Setting the biaxial strain in its plane to get the target film height for SnS2 (single layer)

I wanted to find the biaxial strain in its plane at which SnS2 (single layer) has a film height of 2.90 Å (tolerance 0.01 Å), so I ran VASP with SCAN at several settings. Runs are possible only at 0, +1, +2 and +3 %.

At +2 %, the first result was 2.87 Å.

Since the value was too low and one run says nothing about the direction, I checked 0 % too and found 2.93 Å.

A linear estimate from the two latest runs gives about +1.0 %. The nearest available setting is +1 %, and there the result was 2.90 Å.

That falls within the tolerance, so I did not need further runs. It took three runs in all.